## Selecting among crystals that contain potassium by band gap

Which of 12 crystals that contain potassium has a band gap of 2.40 eV, within 0.20 eV? The band gap is calculated for one candidate at a time with PBE+D3(BJ) in CP2K. We know the mean atomic mass of all candidates beforehand. It is given in the table.

<table>
<tr><th>candidate</th><th>structure</th><th>mean atomic mass (u)</th></tr>
<tr><td>K3BrCl2</td><td>I4/mmm</td><td>45</td></tr>
<tr><td>KBi2</td><td>cubic Laves</td><td>152</td></tr>
<tr><td>K2BaS2</td><td>P-3m1</td><td>56</td></tr>
<tr><td>KBiO3</td><td>R-3c</td><td>59</td></tr>
<tr><td>RbK3Cl2F2</td><td>Pm</td><td>39</td></tr>
<tr><td>RbKSn2O3</td><td>R-3m</td><td>59</td></tr>
<tr><td>KNaCl2</td><td>R-3m</td><td>33</td></tr>
<tr><td>KInSn2O6</td><td>P4/mmm</td><td>49</td></tr>
<tr><td>K3TeF</td><td>Pm-3m</td><td>53</td></tr>
<tr><td>KLiBr2</td><td>P4/mmm</td><td>51</td></tr>
<tr><td>K8SeS3</td><td>Pm-3m</td><td>41</td></tr>
<tr><td>KNa2SbCl6</td><td>P4/m</td><td>42</td></tr>
</table>

Among crystals that contain potassium, a higher mean atomic mass has in earlier results mostly gone together with a smaller band gap. The search draws on this tendency. A first calculation for KLiBr2 gives a band gap of 3.10 eV. The next candidate, KBiO3, has a higher mean atomic mass of 59 u, since the last result was too high. It gives 0.19 eV. The last two results define a straight line. It reaches the target at a mean atomic mass of roughly 53 u, so K3TeF, at 53 u, is next. Its value is 2.52 eV. With this result the target is met within the tolerance. This crystal is the answer, and the search took three runs.